**TaWN2 (Cm): finding the right biaxial strain in the (001) plane for a target strain normal to the plane**

At which biaxial strain in the (001) plane does the strain normal to the plane of TaWN2 (Cm) come to 1.161 %, give or take 0.100 %? We answer this with r2SCAN runs in VASP 6.6.1. The available settings are limited to -1.6, -0.8, +0.8 and +1.6 %, and the answer must be sought among these.

The first run, at −0.8 %, gives 0.611 %.

The value so far is too low. Since a crystal that is stretched in a plane usually gets thinner across it, the next run uses −1.6 %, which gives 1.222 %.

Close enough to 1.161 %, so we're done.